**A screen of crystals that contain gold for a chosen Fermi velocity**

The question was which of 11 crystals that contain gold had a Fermi velocity of 11.383 ×10⁵ m/s, within 0.300 ×10⁵ m/s. We calculated the Fermi velocity one candidate at a time, with r2SCAN+rVV10 in VASP 6.6.1. We did not relax the structures here. That had been done earlier with PBEsol.

We already had the mean atomic mass of all candidates. Here it is.

```
candidate	mean atomic mass (u)
Zn2CoAu (P4/mmm)	96.7
MgAu (R-3m)	110.6
MnZn2Au (P4/mmm)	95.7
TlAuO2 (R-3m)	108.3
Zn2CrAu (P4/mmm)	94.9
AlAgAu (R3m)	110.6
FeNi2Au (R-3m)	92.6
ZnAu (R-3m)	131.2
InAu2Sn (P4/mmm)	156.9
Zn2AgAu (Heusler)	108.9
LaCdCuAu (F-43m)	128.0
```

Earlier results for crystals that contain gold showed a pattern. Those with a higher mean atomic mass mostly had a higher Fermi velocity. This guided the choice. AlAgAu was calculated first. The Fermi velocity was 11.079 ×10⁵ m/s. That was too low. So a crystal with a higher mean atomic mass came next: LaCdCuAu, with 128.0 u. It gave 4.729 ×10⁵ m/s. LaCdCuAu did not follow the rule. Its result moved away from the target. Mean atomic mass alone did not decide the outcome. We continued. Being below the target, the result points to a higher mean atomic mass. For InAu2Sn (mean atomic mass 156.9 u), the calculation gave 12.000 ×10⁵ m/s. The result was above the target. We chose ZnAu, whose mean atomic mass was lower at 131.2 u. It gave 11.471 ×10⁵ m/s. The crystal matched the target. We stopped here.